**Selection from crystals of three elements by maximum zone-centre phonon frequency without LO shift**

Calculations with PBEsol in SIESTA are performed on one candidate at a time to find which of 10 crystals of three elements has a maximum zone-centre phonon frequency without LO shift of 597 cm⁻¹, within 20 cm⁻¹.

Earlier calculations provide the volume per atom for each candidate, as summarized below.

| candidate | volume per atom (Å³) |
|---|---|
| MgCdSe2 (R3m) | 27.2 |
| HfInAu (half-Heusler) | 21.7 |
| MgSiO3 (R-3) | 9.0 |
| PbTiO3 (cubic perovskite) | 12.1 |
| NaLi2Pb (Heusler) | 21.1 |
| TiPtSi (half-Heusler) | 16.7 |
| Li2MgSn (Heusler) | 18.3 |
| CoCu5Sn6 (P-3m1) | 17.9 |
| ScGaO3 (R3c) | 10.7 |
| BiPS4 (I-4) | 23.1 |

Earlier results indicate that, within crystals of three elements, the maximum zone-centre phonon frequency without LO shift mostly falls as the volume per atom rises: those with a larger volume per atom have a lower maximum zone-centre phonon frequency without LO shift. The search was directed on this basis.

A value of 263 cm⁻¹ is found for the first candidate, CoCu5Sn6. To raise the result, a crystal with a smaller volume per atom is selected: MgSiO3 (9.0 Å³). Its calculation yields 783 cm⁻¹. A straight line through the last two results places the target at a volume per atom of about 12.2 Å³. Of the remaining candidates, PbTiO3 comes nearest (12.1 Å³) and gives 492 cm⁻¹. A linear estimate from the two most recent results suggests a volume per atom of roughly 11.0 Å³. The closest candidate left is ScGaO3, at 10.7 Å³, which yields 642 cm⁻¹. No further crystal was identified. From the results obtained so far and the rule used to guide the search, the desired crystal is expected to have a volume per atom between 10.7 Å³ and 12.1 Å³, yet none of the remaining candidates falls in this interval. The closest value was found for ScGaO3, at 642 cm⁻¹.